## Screening of crystals that contain arsenic for a specified band gap

Among 9 crystals that contain arsenic, a crystal with a band gap of 1.30 eV, within 0.05 eV, was sought by calculating the band gap of one candidate after another with PBEsol in FLEUR. Before the calculations, the structures were relaxed with r2SCAN.

The candidates are listed below together with their known mean atomic masses.

```
candidate,mean atomic mass (u)
GaInAs2 (P-4m2),84
Al3CuAs2Te2 (P-4m2),69
Al2InBiAs2 (P3m1),88
Al2GaAsP2 (P3m1),43
Sc2In2As3F3 (C2),60
Al3InAs4 (P-43m),62
In2AsN (R3m),80
Al3CuAs2Se2 (P-4m2),57
TaNbAsP (Cm),95
```

In earlier results for crystals that contain arsenic, the band gap mostly falls as the mean atomic mass rises, and this relation guided which candidate came next.

1. A calculation for In2AsN, the first candidate, yields 0.00 eV.
2. Since the value falls short of the target, the next candidate is Al2GaAsP2, whose mean atomic mass is lower at 43 u. Its result is 1.30 eV.

Its result meets the target of 1.30 eV within the tolerance, which identifies it as the crystal sought.